The search runs over 9 crystals that contain aluminium. The target formation energy is −0.7518 eV/atom, within 0.0200 eV/atom. One candidate at a time gets a PET-OMat-S calculation in UPET.

Earlier calculations already give the mean nearest-neighbour distance for each candidate. The table shows them.

| candidate | mean nearest-neighbour distance (Å) |
|---|---|
| AlGaIn2Se4 (I222) | 2.6965 |
| AlFe3 (Fm-3m) | 2.4802 |
| Sc6Al4GaInN12 (P-1) | 2.1257 |
| Ta3AlRu8 (R3m) | 2.6743 |
| Al5AsP3N (Imm2) | 2.2735 |
| Al5As2P3 (Imm2) | 2.4034 |
| SrAlCdSi2 (P3m1) | 2.7309 |
| Al2In2As3N (R3m) | 2.3809 |
| Mn2AlAs3 (P-6m2) | 2.5451 |

We can lean on earlier results for crystals that contain aluminium. In those, the formation energy is mostly higher where the mean nearest-neighbour distance is larger. So we pick candidates with that in mind.

The search begins with Al2In2As3N. Its formation energy is −0.1746 eV/atom. The result is too high, so the next mean nearest-neighbour distance should be smaller. Sc6Al4GaInN12 has 2.1257 Å. It gives −1.2991 eV/atom. Fit a line through the two latest results. It suggests a mean nearest-neighbour distance of roughly 2.2499 Å. Among the rest, Al5AsP3N is closest with 2.2735 Å. That gives −0.5971 eV/atom. Start with the rule that guided the search. Combined with our results, it says the mean nearest-neighbour distance should lie between 2.1257 Å and 2.2735 Å. Then compare that with the candidates still untried. There is no overlap. The nearest we came was −0.5971 eV/atom, for Al5AsP3N. So we stop here without finding the crystal we wanted.